The target is a strain normal to the plane of 1.35 % ± 0.20 % for Al3SbAs2 (Imm2). The biaxial strain in the (001) plane is varied, and each setting is evaluated with r2SCAN+D3(BJ) in VASP. The runs are restricted to the settings -2, -1, +1 and +2 %.

The search was started at +1 %, where a value of -0.97 % was obtained. It is known that a crystal that is stretched in a plane usually gets thinner across it. Because the current value is too low, -1 % was chosen next, and it yielded 0.99 %. The step was too small. A run further along, at -2 %, resulted in 1.94 %. Between -2 % and -1 %, two adjacent settings, the target of 1.35 % is crossed, but neither result is close enough to it. The nearest value is 0.99 %, for -1 %. By linear interpolation, the target would be reached at about -1.4 %.